## Search among crystals of space group P-4m2 for a given band gap

Among 8 crystals of space group P-4m2, one with a band gap of 2.0 eV, within 0.1 eV, is sought. The band gap is obtained with B3PW91 in PySCF, one candidate per run. All structures had previously been relaxed with PBEsol.

The candidates and their known mean atomic mass are as follows.

```
candidate  mean atomic mass (u)
AlInP2                       51
InAgSe2                      95
Al2SbAs                      63
RbTiCuN2                     45
GaAlAs2                      62
CdSnAs2                      95
KInSe2                       78
GaBP2                        36
```

The candidates are crystals of space group P-4m2. For such crystals of space group P-4m2, earlier results link a higher mean atomic mass with a smaller band gap in most cases. The choice relies on this link.

CdSnAs2 is calculated first and gives 0.0 eV. The result is too low, so the next candidate has a lower mean atomic mass: AlInP2, at 51 u. It gives 2.8 eV. On a linear estimate, the target corresponds to a mean atomic mass of about 64 u. Among the candidates not yet tried, Al2SbAs is closest with 63 u. Its result is 1.9 eV. This crystal is the one that was looked for, and the search ends here.